Which of 13 crystals of space group P1 that contain phosphorus has a formation energy of -0.3726 eV/atom, within 0.0800 eV/atom? The formation energy is calculated with PBE in VASP, one candidate at a time.

For each candidate, the volume per atom from earlier calculations is given in the table.

\begin{tabular}{lr}
\hline
candidate & volume per atom (Å³) \\
\hline
Ga4In4As3P5 & 24.63 \\
Ga7Sb3As2P2 & 25.25 \\
In5BAs4P2 & 26.59 \\
Ga4Sb2AsP & 25.94 \\
AlGa2In3AsP5 & 23.94 \\
Al4B2P5N & 15.64 \\
MgW2P2O10 & 12.82 \\
AlIn5AsP5 & 25.86 \\
MgMo2P2O10 & 12.70 \\
Al5Sb2AsP2 & 24.75 \\
MgCr2P2O10 & 11.30 \\
Bi6Sb2AsPCl2O8 & 19.42 \\
Al5SbAsP3 & 22.98 \\
\hline
\end{tabular}

For crystals of space group P1 that contain phosphorus, earlier results indicate that the formation energy is mostly higher where the volume per atom is larger. The choice of candidates follows this. A first calculation for MgCr2P2O10 gives -2.1890 eV/atom. This lies below the target. With its larger volume per atom of 24.63 Å³, Ga4In4As3P5 is calculated next and gives -0.2869 eV/atom. Joining the last two results by a straight line gives about 24.03 Å³ as the volume per atom for the target. AlGa2In3AsP5, with 23.94 Å³, is nearest among those left and gives -0.3292 eV/atom. The crystal matches the target value -0.3726 eV/atom within the tolerance, which ends the search.